### Finding the share of N replaced by C at which HfN (rock salt) reaches a given density

Consider HfN (rock salt). Calculations with PET-OMat-S in UPET 0.3.1 are used to find the share of N replaced by C at which its density equals 13.61 g/cm³, to within 0.06 g/cm³. The setting cannot be varied freely here, because results can be obtained at 0, 25, 50, 75 and 100 % and at no other values.

The first run, at 50 %, gives 13.14 g/cm³. Because the value is too low and one point fixes no direction, we take a second point at 25 %, where we find 13.42 g/cm³. A linear estimate from the last two points puts the target at roughly 8 %, so the next run is at 0 %, the nearest setting we can use. It yields 13.72 g/cm³. The settings 0 % and 25 % are neighbours among those available, and the target of 13.61 g/cm³ lies between their results, yet neither result falls within the tolerance. The closer of the two is 0 %, with 13.72 g/cm³. A straight line drawn between the two results would reach the target at about 9 %.